To find the thickness of a film with (100) faces that gives TiSiO4 (Cmmm) a mean nearest-neighbour distance of 1.765 Å (within 0.002 Å), I ran a series of PET-OMat-S calculations in UPET 0.3.1. Of all the settings one might want, only 6.3, 9.4, 12.6 and 15.7 Å can actually be computed.

The first calculation is at 12.6 Å and yields 1.792 Å.

Too high so far. To see which way the value moves, a second run at 15.7 Å is needed, and it gives 1.806 Å.

That step went the wrong way. On the other side, at 6.3 Å, the calculation gives 1.766 Å.

That falls within the tolerance around the target, which ends the search.